Using the unnamed code with PBE, we looked for the biaxial strain in the (010) plane at which NiPtSiGe (Pm) attains a mean nearest-neighbour distance of 2.371 Å, accepting results within 0.001 Å. Runs are available at -2, -1, 0, +1 and +2 % and at no other settings.

A first run at 0 % returns 2.376 Å. The value so far is too high. Since stretching a crystal usually moves its atoms apart, the next run moved to -2 %, which gave 2.367 Å.

The linear estimate based on the last two runs is about -1.1 %. Running at -1 %, the nearest setting on offer, gives 2.371 Å. This is close enough to 2.371 Å to satisfy the tolerance, and the search stops at this point.